Calculations with PBE in VASP determine the strain along [001] under uniaxial stress at which the transverse strain of AgCl (rock salt) comes to −0.6 %, within 0.1 %. Runs can be performed at -1.6, -0.8, +0.8 and +1.6 % and at no other setting.

The search begins at −0.8 %, giving 0.3 %.

Because a crystal that is stretched in one direction usually shrinks across it, a value that is too high calls for a move to +0.8 %. That setting gives −0.3 %.

By a straight line through the last two results, the target lies at about +1.60 %. Run at the nearest setting, +1.6 %: −0.6 %.

This meets the target within the tolerance, and no further runs are needed.